# The mean nearest-neighbour distance of crystals of space group R3m: locating a match

Which of 10 crystals of space group R3m has a mean nearest-neighbour distance of 2.3840 Å, within 0.0300 Å? We calculate the mean nearest-neighbour distance one candidate at a time with SCAN in VASP.

Each candidate comes with a known mean atomic mass, listed below.

<table>
<tr><th>candidate</th><th>mean atomic mass (u)</th></tr>
<tr><td>TiNbCN</td><td>41.7</td></tr>
<tr><td>RbLuAsI</td><td>115.6</td></tr>
<tr><td>CdHgSeS</td><td>106.0</td></tr>
<tr><td>B5As4P</td><td>38.5</td></tr>
<tr><td>CdPbS2</td><td>95.9</td></tr>
<tr><td>AlGaO3</td><td>28.9</td></tr>
<tr><td>Si3Sn2Pb3</td><td>117.9</td></tr>
<tr><td>Al5Sb2P3</td><td>47.1</td></tr>
<tr><td>B5As2P3</td><td>29.7</td></tr>
<tr><td>InBN2</td><td>38.4</td></tr>
</table>

Among crystals of space group R3m, a higher mean atomic mass mostly goes with a larger mean nearest-neighbour distance, according to earlier results. This guides our choice of candidates. A first calculation for CdHgSeS yields 2.5717 Å. The value lies above the target, so the next candidate has a lower mean atomic mass: Al5Sb2P3 at 47.1 u, giving 2.4245 Å. A linear estimate from the last two results suggests a mean atomic mass of roughly 30.9 u. The closest remaining candidate is B5As2P3 (29.7 u), which yields 1.9777 Å. Fitting a straight line to the last two results places the target at a mean atomic mass of about 45.5 u. TiNbCN, at 41.7 u, is the closest of those left, and its result is 2.1576 Å. The results so far and the search rule put the mean atomic mass of the wanted crystal between 41.7 u and 47.1 u. No untried candidate falls in that range, so the search ends without a match. The closest result belongs to Al5Sb2P3, with 2.4245 Å.